Which of 9 crystals of three elements had a minimum direct gap of 1.2 eV, to within 0.1 eV, was determined by calculating one candidate at a time with r2SCAN in VASP.

The following table gives the mean nearest-neighbour distance of the candidates, as found in earlier calculations.

```
candidate         mean nearest-neighbour distance (Å)
ZrSi3O8 (C2/m)                                   1.80
Ag2SnBr6 (Fm-3m)                                 2.82
Al5GaAs6 (Cm)                                    2.46
Zr2CN4 (P-3m1)                                   1.73
Ga2InAs3 (P3m1)                                  2.48
AgSbS2 (R-3m)                                    2.77
NaInO2 (I-42d)                                   2.13
Si4SnC5 (R3m)                                    1.90
MgCdS2 (P-3m1)                                   2.66
```

Since earlier results for crystals of three elements had mostly paired a larger mean nearest-neighbour distance with a smaller minimum direct gap, this relation was used to pick the next candidate.

The search started with Zr2CN4, for which the result was 2.6 eV. Since the value was above the target, the search moved to a larger mean nearest-neighbour distance with Al5GaAs6, at 2.46 Å, which gave 1.9 eV. The value lay above the target. AgSbS2, with a larger mean nearest-neighbour distance of 2.77 Å, was calculated next and gave 1.1 eV. This crystal was the one sought, and no further candidates were examined.